A crystal with a band gap of 0.469 eV, within 0.100 eV, was searched for among 14 crystals that contain zinc. To this end, the band gap was computed with FLEUR, using LDA, for one candidate at a time. The crystal structures had been relaxed beforehand with HSE06. Values of the mean atomic mass, available for all candidates beforehand, are collected below.

| candidate | structure | mean atomic mass (u) |
|---|---|---|
| ZnTe | wurtzite | 96 |
| MgZnGe2As4 | I-4 | 67 |
| ZnGeP2 | I-42d | 50 |
| Zn2GeSnO6 | R3 | 42 |
| ZnSnO3 | R3c | 46 |
| MgZnS2 | P3m1 | 38 |
| ZnGeO3 | R3c | 37 |
| HfZn2SnO6 | R3 | 52 |
| ZnGeSb2 | I-42d | 95 |
| ZnCdSn2O6 | R3 | 51 |
| Zn2GaCuTe4 | I-42m | 97 |
| ZnGeAs2 | I-42d | 72 |
| ZnCuAgSnS4 | I-4 | 60 |
| TiZnO3 | R3c | 32 |

Earlier results for crystals that contain zinc show that those with a higher mean atomic mass mostly have a smaller band gap. This trend was used to guide the choice of candidates. The search was started with HfZn2SnO6, giving 2.438 eV. Since the value exceeded the target, Zn2GaCuTe4, with a higher mean atomic mass of 97 u, was calculated next, yielding 0.479 eV. This crystal matches the target of 0.469 eV within the tolerance and was accordingly taken as the result of the search.